## Search for a prescribed minimum direct gap among crystals of three elements

This search identifies, among 8 crystals of three elements, a crystal whose minimum direct gap equals 2.9 eV within 0.2 eV, calculating one candidate at a time (HSE06+D4, the unnamed code). Before these calculations, each structure was relaxed with r2SCAN. The mean atomic mass, already known, is listed for each candidate:

| candidate | structure | mean atomic mass (u) |
|---|---|---|
| K3Na3Bi2 | P-6m2 | 76 |
| K3Li3Bi2 | P-6m2 | 70 |
| LiCuCl2 | R-3m | 35 |
| Mg3Zn2O5 | C2/m | 28 |
| Ga2In3As5 | R3m | 86 |
| Mg6ZnO7 | R-3m | 23 |
| LiAuCl2 | R-3m | 69 |
| LiAgCl2 | R-3m | 46 |

The choice is guided by earlier results for crystals of three elements: those with a higher mean atomic mass mostly have a smaller minimum direct gap. The calculation begins with K3Na3Bi2 and yields 0.3 eV. The result falls short of the target. Next is LiAgCl2, with a lower mean atomic mass of 46 u, which yields 4.5 eV. Since the value lies above the target, we turn to LiAuCl2, whose mean atomic mass is higher at 69 u. It gives 2.9 eV. This crystal fulfils the requirement, and the search is complete after three runs.